The aim is to identify, among 12 crystals of space group Imm2 that contain sulfur, a crystal whose effective electron mass is 0.12 mₑ within 0.01 mₑ. Candidates are calculated sequentially with PBEsol, using Quantum ESPRESSO 7.5. The band gap of each candidate is known from earlier calculations and is listed below.

| candidate | band gap (eV) |
|---|---|
| Zn5TeSe3S | 1.013 |
| BeCd2SeS2 | 1.508 |
| ZnCd2Hg2S5 | 0.365 |
| MnCd2S3 | 0.407 |
| Zn3Se2S | 1.423 |
| Cd3Se2S | 0.570 |
| Cd5Te2Se2S | 0.398 |
| Mg7Se6S | 2.514 |
| Be8S7O | 2.591 |
| Zn7Se6S | 1.273 |
| Zn2BeS3 | 2.876 |
| Cd7Se6S | 0.476 |

Earlier results show that for crystals of space group Imm2 that contain sulfur the effective electron mass is mostly larger when the band gap is larger. The choice of candidates follows this trend.

MnCd2S3 is calculated first. Its effective electron mass is 0.08 mₑ. As the result lies below the target, Cd3Se2S is chosen next for its larger band gap of 0.570 eV. It yields 0.06 mₑ. Contrary to expectation from the band gap, the result for Cd3Se2S is further from the target. The search proceeds with the remaining candidates. Since the value falls short of the target, the search moves to a larger band gap and takes Zn7Se6S (1.273 eV). Its result is 0.10 mₑ. A linear estimate from the last two results puts the target near a band gap of 1.624 eV. The nearest remaining candidate is BeCd2SeS2 (1.508 eV), which yields 0.16 mₑ. A straight line through the last two results places the target at a band gap of about 1.351 eV. Of the remaining candidates, Zn3Se2S comes closest, at 1.423 eV, and gives 0.11 mₑ. The result agrees with the target of 0.12 mₑ within the tolerance, and this crystal is therefore the one that was sought.